The aim is to find the share of Ta replaced by Ti at which the volume per atom of Ta (bcc) equals 18.22 Å³ to within 0.05 Å³. Calculations were performed with PET-OMat-S in UPET 0.3.1. Within this data set, the setting takes the values 0, 25, 50, 75 and 100 % only.

The first run, at 25 %, gives 17.98 Å³.

Too low. With only one run, the direction is unknown, so 75 % was tried next. The result is 17.33 Å³.

Drawing a straight line through the last two points places the target at about 7 %. The run at 0 %, the nearest available setting, gives 18.25 Å³.

This value lies within the tolerance of the target, and the search stops here.